# Selecting from crystals that contain germanium by density of states near the Fermi level

I wanted to find which of 9 crystals that contain germanium has a density of states near the Fermi level of 0.38 states/eV per atom, within 0.02 states/eV per atom, calculating the density of states near the Fermi level for one candidate at a time with PBEsol+SOC in VASP 6.6.1. The crystal structures were relaxed beforehand with PBE.

Below, each candidate is shown with its mean atomic mass, known in advance.

```json
[
  {"candidate": "ZrPtGe2", "structure": "Pmn2_1", "mean atomic mass (u)": 107.89},
  {"candidate": "LaInGe", "structure": "P-6m2", "mean atomic mass (u)": 108.79},
  {"candidate": "Ge9Pb", "structure": "Imm2", "mean atomic mass (u)": 86.09},
  {"candidate": "Si3Ge2Sn5", "structure": "R3m", "mean atomic mass (u)": 82.31},
  {"candidate": "Pt2SiGe", "structure": "P4/mmm", "mean atomic mass (u)": 122.72},
  {"candidate": "Ge3Sn", "structure": "P3m1", "mean atomic mass (u)": 84.15},
  {"candidate": "LaCdGe", "structure": "P-6m2", "mean atomic mass (u)": 107.98},
  {"candidate": "LaGePb", "structure": "P-6m2", "mean atomic mass (u)": 139.58},
  {"candidate": "LaPd2Ge2", "structure": "I4/mmm", "mean atomic mass (u)": 99.40}
]
```

Earlier results for crystals that contain germanium show that those with a higher mean atomic mass mostly have a higher density of states near the Fermi level. I use this to guide the choice.

Starting candidate: Ge9Pb, result 0.08 states/eV per atom.

To bring the value up, I picked Pt2SiGe, with a higher mean atomic mass (122.72 u), and got 0.52 states/eV per atom.

The two latest results, joined by a straight line, point to a mean atomic mass of roughly 111.06 u. I chose LaInGe, whose mean atomic mass of 108.79 u is closest, and got 0.29 states/eV per atom.

I stopped after three runs without finding the crystal. Given the search rule and my results, its mean atomic mass should lie between 108.79 u and 122.72 u, and every untried candidate falls outside that range. The best I reached was 0.29 states/eV per atom for LaInGe.